## Finding the share of Sb replaced by As that gives AlGa4Sb5 (Imm2) a chosen density

We seek the share of Sb replaced by As at which AlGa4Sb5 (Imm2) has a density of 4.97 g/cm³, to within 0.01 g/cm³. The answer comes from optB88-vdW calculations run in CP2K. Calculations are available only at 0, 40, 60, 80 and 100 %.

Starting at 80 %, the calculation returns 4.80 g/cm³. The value so far falls short of the target. To find the direction, a second run is made at 100 %, which gives 4.71 g/cm³. A straight line through the last two runs reaches the target at about 42 %. The nearest available setting is 40 %, which gives 4.91 g/cm³. The value moved toward the target but did not reach it. A run further along, at 0 %, gives 4.97 g/cm³. With this value the target is reached within the tolerance. The search is complete.